Search among crystals of space group Pmm2 that contain carbon for a given density

This search covers 15 crystals of space group Pmm2 that contain carbon, and the aim is a density of 2.7 g/cm³ within 0.3 g/cm³. Candidates are calculated one by one with PET-OMAD-S in UPET.

Already known for all candidates, the mean atomic mass is listed below.

```
candidate,mean atomic mass (u)
HfTa2MoC4,85.5
HfSi3Ge3C,61.6
NbWCN,75.7
Si11C,26.7
Ge5C7,37.3
TaNb3CN3,64.2
HfTaCN,96.4
GeSn2C5,46.3
Ta3CN2,97.1
Ta2NbVC4,69.2
MoGeSnC,74.8
GePb6C5,114.7
MoSnPbC,108.5
HfTi3C2N2,46.8
Si3SnPbC3,55.8
```

Earlier results for crystals of space group Pmm2 that contain carbon show that those with a higher mean atomic mass mostly have a higher density, and this guides the choice.

1. For GePb6C5, the first candidate, the density comes out as 9.5 g/cm³.
2. With the result too high, TaNb3CN3 is chosen for its lower mean atomic mass of 64.2 u. It yields 9.9 g/cm³.
3. Against the rule of thumb, TaNb3CN3 takes the result further from the target. The mean atomic mass alone does not decide, and the search goes on. Since the result is above the target, the next candidate has a lower mean atomic mass. The choice is Si11C (26.7 u), which gives 2.5 g/cm³.

That value lies close enough to 2.7 g/cm³, and this crystal ends the search after three runs.